Finding the share of Mo replaced by Ta at which MoN (WC type) reaches a given lattice parameter a

We wish to determine the share of Mo replaced by Ta for which MoN (WC type) has a lattice parameter a of 2.94 Å, allowing a tolerance of 0.01 Å. Each trial is a calculation with r2SCAN, carried out in VASP. Calculations are available only at the following settings: 0, 33.3, 66.7 and 100 %.

We begin at 66.7 %, which yields 2.92 Å. The value falls short of the target, but one run does not tell us which way to proceed. We therefore try 0 %, which gives 2.87 Å. Drawing a straight line through the two most recent points, we expect the target at roughly 93 %. The closest setting we can use is 100 %. It gives 2.94 Å. This value is close enough to 2.94 Å, and the search is complete after three runs.

We now collect the runs described above in a single table, keeping the order in which they were made.

\begin{tabular}{lr}
\hline
share replaced (\%) & a (Å) \\
\hline
66.7 & 2.92 \\
0 & 2.87 \\
100 & 2.94 \\
\hline
\end{tabular}